The aim here is to find the pressure at which SiC2N4 (Pn-3m) has a change in volume per atom of -2.485 %, give or take 0.100 %, using calculations with HSE06 in VASP. The calculations can only be run at a fixed set of settings, however: 1, 2, 3 and 4 GPa.

The opening run is made at 1 GPa and returns -0.859 %. The search began at an extreme setting, and the result came out too high. That leaves settings on one side only. Trying 2 GPa next gives -1.684 %.

A linear estimate from the last two runs points to roughly 3.0 GPa, so the next run is at 3 GPa, the nearest available, giving -2.477 %. That lies within the tolerance, and no further runs are needed.